This entry documents a search for the pressure at which HgPbS2 (R3m) attains a change in volume per atom of -8.40 % (tolerance 0.30 %), using PET-MAD-S 1.6+D3(BJ) in UPET. Calculations are available only at the following settings: 1.5, 3, 4.5 and 6 GPa.

The run at 4.5 GPa, the first of the series, gives -6.64 %. The value is too high, and a single point does not indicate the direction of change. A second run at 3 GPa gives -4.78 %.

On a straight line through the last two results, the target lies at approximately 5.9 GPa. At 6 GPa, the closest available setting, the value is -8.32 %. The search therefore ends, having required three runs in total.